This entry records a search among 14 crystals that contain zinc for a volume per atom of 16.9 Å³, within 0.7 Å³. I run r2SCAN in VASP 6.6.1 for one candidate at a time. I already have the mean atomic mass for all candidates, as follows.

```json
[
  {"candidate": "Mg5ZnS6", "structure": "C2/m", "mean atomic mass (u)": 31.61},
  {"candidate": "Zn3P2", "structure": "P-3m1", "mean atomic mass (u)": 51.62},
  {"candidate": "LaZn3O4", "structure": "P-43m", "mean atomic mass (u)": 49.88},
  {"candidate": "MnZnS2", "structure": "P3m1", "mean atomic mass (u)": 46.11},
  {"candidate": "Mg2ZnIn", "structure": "Imm2", "mean atomic mass (u)": 57.20},
  {"candidate": "Zn3Bi2", "structure": "Pn-3m", "mean atomic mass (u)": 122.82},
  {"candidate": "ZnBeGeSnP4", "structure": "I-4", "mean atomic mass (u)": 48.70},
  {"candidate": "ZnBeTe2", "structure": "P3m1", "mean atomic mass (u)": 82.40},
  {"candidate": "Ba3Ta2ZnO9", "structure": "P-3m1", "mean atomic mass (u)": 65.55},
  {"candidate": "MgZn2Te3", "structure": "Imm2", "mean atomic mass (u)": 89.64},
  {"candidate": "Mg4ZnCdTe6", "structure": "Cm", "mean atomic mass (u)": 86.72},
  {"candidate": "Zn2Cd2TeS3", "structure": "Pmmm", "mean atomic mass (u)": 72.42},
  {"candidate": "Mg2ZnHgO4", "structure": "P4mm", "mean atomic mass (u)": 47.32},
  {"candidate": "Zn2P3C2N", "structure": "Cc", "mean atomic mass (u)": 32.71}
]
```

Earlier results for crystals that contain zinc show that those with a higher mean atomic mass mostly have a larger volume per atom. I use this to guide the choice.

For Mg2ZnIn, the first candidate, I get 20.8 Å³. To bring the value down I go to a lower mean atomic mass: MnZnS2 at 46.11 u gives 20.9 Å³. The result for MnZnS2 moved away from the target, against the rule of thumb, so the mean atomic mass is not all that counts. I continue the search. To bring the value down I go to a lower mean atomic mass: Mg5ZnS6 at 31.61 u gives 17.3 Å³. This crystal meets the target within the tolerance, and I stopped after three runs.